**Finding the pressure that gives HfSnO4 (R-3m) a chosen density**

The target is a density of 9.37 g/cm³ for HfSnO4 (R-3m), within 0.04 g/cm³, and the variable to adjust is the pressure. Each run was a calculation with SevenNet-l3i5 in SevenNet 0.13.0. In practice, runs were possible at the following settings and no others: 0, 5, 10, 15 and 20 GPa.

I started at 0 GPa, which gives 8.95 g/cm³. It is known that pressure raises the density. As the result up to this point was too low, this pointed towards 10 GPa, which gave 9.37 g/cm³. This meets the target: at 10 GPa the value is 9.37 g/cm³, after two runs in total.